# Looking among films that contain calcium for one with a given electron affinity

Here 8 films that contain calcium are screened for an electron affinity of 2.820 eV, with a tolerance of 0.070 eV, by calculating one candidate after the other with HSE06@PBE in GPAW 26.7.0. These calculations start from structures that had already been relaxed with PBE.

From earlier calculations, the band gap of each candidate is already known:

| candidate | crystal structure | film | band gap (eV) |
|---|---|---|---|
| CaMgGe(110) | half-Heusler | 14.4 Å | 1.1 |
| CaSO4(110) | F-43m | 6.0 Å | 6.8 |
| CaGaGeH(11-20) | P3m1 | 6.2 Å | 0.8 |
| CaMg2Sb2(0001) | P-3m1 | 22.7 Å | 1.8 |
| Ca2Zn2SeS3(11-20) | P3m1 | 8.3 Å | 3.3 |
| KCaCO3F(11-20) | P-6m2 | 12.9 Å | 5.6 |
| BaSr2CaO4(11-20) | – | 8 Å, Ca at the surface | 3.3 |
| Ca4LiGaAs4(010) | Cm | 8.5 Å | 1.0 |

In earlier results for films that contain calcium, those with a larger band gap have mostly had a smaller electron affinity, and this guides the choice here. For the first candidate, Ca4LiGaAs4(010), the calculated electron affinity is 3.143 eV. Being too high, this calls for a candidate with a band gap that is larger. CaMg2Sb2(0001), at 1.8 eV, gives 2.465 eV. Following a linear estimate based on the last two results, a band gap near 1.4 eV should hit the target. Among the candidates left, CaMgGe(110) (1.1 eV) is nearest and gives 2.780 eV. This is the one we were after, which ends the search after three runs.